# Picking one of the crystals of space group Cmmm that contain oxygen by its formation energy

Which of 12 crystals of space group Cmmm that contain oxygen has a formation energy of -1.6269 eV/atom, within 0.0500 eV/atom? To find out, I calculated the formation energy for one candidate at a time. I used SevenNet-0+D3(BJ) in SevenNet. We begin with known values. The following table gives the mean nearest-neighbour distance of each candidate from earlier calculations.

```
candidate   mean nearest-neighbour distance (Å)
SrZr2SnO6                                2.2071
ZrGeO4                                   1.9442
SiPbO4                                   1.8564
La2LuTaO7                                2.1475
LiLa4AgO8                                2.1013
Zr3PbO8                                  2.1248
Si3CO8                                   1.6375
LiLa4CuO8                                2.1215
LiLa4AuO8                                2.0988
Sr2Cl2O                                  2.6972
HfTi2Pb3O9                               2.1065
GeSnO4                                   1.9410
```

The choice of candidate follows earlier results. For crystals of space group Cmmm that contain oxygen, the formation energy mostly falls as the mean nearest-neighbour distance rises.

1. For the first run, I chose GeSnO4. Its calculated formation energy is -1.7465 eV/atom.
2. The result falls short of the target. The next crystal needs a smaller mean nearest-neighbour distance. SiPbO4 fits this with 1.8564 Å. Its result is -1.6320 eV/atom.

The result lies within the tolerance. This crystal is the answer, found after two runs.